## Which pressure gives LaInN2 (P4/mmm) the wanted volume per atom

At which pressure does the volume per atom of LaInN2 (P4/mmm) reach 14.890 Å³, within 0.060 Å³? This is answered with PBEsol+D3 calculations in GPAW. Calculations can be carried out only at the following settings: 0, 3, 6 and 12 GPa.

A first run at 3 GPa yields 15.147 Å³. At this stage the value is too high. Given that pressure lowers the volume per atom, 12 GPa is the setting to try next, and it gives 14.362 Å³. From a linear estimate through the last two runs, the target lies near 5.9 GPa. The run at 6 GPa, the closest available, gives 14.860 Å³. This meets the target of 14.890 Å³ within the tolerance, and no further runs are needed after three runs.